The aim is to find the thickness of a film with (110) faces at which CdS (zinc blende) attains an electron affinity of 4.06 eV, to within 0.03 eV. Calculations with PBE in GPAW provide the answer. The structures we use had previously been relaxed with a different method, PBEsol. Runs are available at 6.2, 10.3, 14.4 and 18.6 Å and at no other settings.

At 18.6 Å, the first calculation yields 4.57 eV. With the first run at the edge of the range and its value too high, every remaining candidate lies on one side. The search turns to 14.4 Å and obtains 4.48 eV. The last step goes the right way but not far enough, so the next run moves further, to 10.3 Å, and gives 4.33 eV. A further step in the same direction, to 6.2 Å, follows and gives 4.07 eV. The value now falls within the tolerance, which ends the search after four runs.